This search looked for a crystal among 13 crystals that contain nickel whose density came to 9.7 g/cm³ within 0.1 g/cm³, calculating each candidate in turn with mBEEF in VASP 6.6.1. For all candidates, the mean atomic mass had been known in advance:

| candidate | structure | mean atomic mass (u) |
|---|---|---|
| Ca2NiPtO6 | P-3m1 | 42.99 |
| Al4Ni3Rh | P4/mmm | 48.36 |
| Al3NiRu2 | P4/mmm | 56.96 |
| Al3NiCu2 | P4/mmm | 44.46 |
| Al4Ni3Ru | P4/mmm | 48.13 |
| TiNi4Ge3 | Im-3m | 62.57 |
| Al3NiAg2 | P4/mmm | 59.23 |
| VNi4Mo | Pmmm | 63.61 |
| Ta2Al3Ni | P6_3/mmc | 83.59 |
| Sr2NiPtO6 | P-3m1 | 52.50 |
| Ta2Al3Ni | R-3m | 83.59 |
| Ba2NiPtO6 | P3m1 | 62.44 |
| VNi2 | Immm | 56.11 |

In earlier results for crystals that contain nickel, those with a higher mean atomic mass had mostly shown a higher density. The candidates were selected on this basis. The search started with Ba2NiPtO6, for which the result was 7.1 g/cm³. A result that low called for a higher mean atomic mass. The next candidate, Ta2Al3Ni (P6_3/mmc), with a mean atomic mass of 83.59 u, gave 9.7 g/cm³. This crystal was the one sought, and no further candidates were examined.